Calculations with rev-vdW-DF2 in Quantum ESPRESSO are performed on one candidate at a time to find which of 8 crystals that contain titanium has a formation energy of -0.55 eV/atom, within 0.03 eV/atom. The following table gives the mean atomic mass of every candidate, which is known in advance.

| candidate | structure | mean atomic mass (u) |
|---|---|---|
| Zr2TiMoSe8 | P2/m | 79.84 |
| TiPt4Te6Se4 | P3m1 | 127.31 |
| TiMoTe2S2 | P-6m2 | 77.19 |
| TiMoCl4 | P2/m | 47.60 |
| TiPtMo2Te8 | Pmm2 | 121.30 |
| TiSn3S8 | Pm | 55.04 |
| ZrTiSe2S2 | P-3m1 | 60.19 |
| TiSn2Se6 | R-3 | 84.35 |

Earlier results for crystals that contain titanium show that those with a higher mean atomic mass mostly have a higher formation energy. This trend was used to guide the choice of candidates.

Calculation of TiMoTe2S2 as the first candidate yields -0.69 eV/atom. To raise the result, a crystal with a higher mean atomic mass is selected: TiSn2Se6 (84.35 u). Its calculation yields -0.56 eV/atom. This crystal meets the target within the tolerance and is thus the one being looked for.